Which share of Ga replaced by Al gives Ga2O3 (C2/m) a lattice parameter c of 5.7167 Å, within 0.0090 Å? We find out by calculation with PBEsol in Quantum ESPRESSO. Runs are available only at 0, 25, 50, 75 and 100 %.

The first run, at 0 %, gives 5.8133 Å. The search starts at the edge of the range of settings. That first value is already too high. So every remaining candidate lies on one side. Next comes 25 %. The result is 5.7765 Å. Draw a straight line through the last two results. It meets the target near 66 %. We run the nearest setting, 75 %, and get 5.6819 Å. A straight line through the last two runs reaches the target at about 57 %. The nearest available setting is 50 %. It gives 5.7180 Å. The target was 5.7167 Å. This result lies within the tolerance, so we stop after four runs.